Selecting one of the crystals of space group Pmma by its volume per atom

This section describes how I searched 10 crystals of space group Pmma for a volume per atom of 21.122 Å³ (within 0.500 Å³), computing the volume per atom for each candidate in turn with r2SCAN+rVV10 in VASP.

The mean atomic mass of each candidate is already known and is listed in the following table.

| candidate | mean atomic mass (u) |
|---|---|
| LaHfNO2 | 72.68 |
| ScBN2 | 20.95 |
| Te | 127.60 |
| Li2BiSbS4 | 59.11 |
| WMoSe4 | 99.28 |
| Se | 78.97 |
| GaBN2 | 27.14 |
| AlBN2 | 16.45 |
| SnPbO2 | 89.48 |
| SiGe | 50.36 |

To choose among the candidates, I relied on earlier results for crystals of space group Pmma: in these, the volume per atom is mostly larger where the mean atomic mass is higher. For the first candidate, SnPbO2, the calculation gives 18.767 Å³. The value is below the target. Moving to a higher mean atomic mass, I calculated WMoSe4, whose mean atomic mass is 99.28 u, and found 20.746 Å³. That is within the tolerance of the target, and I stopped the search at this crystal.